## The formation energy of crystals of space group P-4m2: a search for a wanted value

Here we search 8 crystals of space group P-4m2 for a formation energy of 0.81 eV/atom, allowing 0.03 eV/atom. The calculations use PBEsol+D3 in GPAW and treat one candidate at a time. From earlier calculations, the volume per atom of each candidate is already known. The values are listed below.

\begin{tabular}{lr}
\hline
candidate & volume per atom (Å³) \\
\hline
In2BiP & 30.3 \\
In2BiAs & 31.9 \\
SiC3 & 7.9 \\
AlInAs2 & 24.9 \\
AlSbAs2 & 26.8 \\
SiGeC6 & 8.2 \\
In2BiSb & 35.1 \\
GeC3 & 8.5 \\
\hline
\end{tabular}

To choose among the candidates, we use a trend seen in earlier results for crystals of space group P-4m2: those with a larger volume per atom mostly show a lower formation energy.

Our starting candidate is In2BiSb. Its formation energy turns out to be -0.01 eV/atom.

We are below the target, and a crystal with a smaller volume per atom comes next: GeC3, at 8.5 Å³. Its result is 0.83 eV/atom.

This is close enough to the target, so we have found the crystal in question.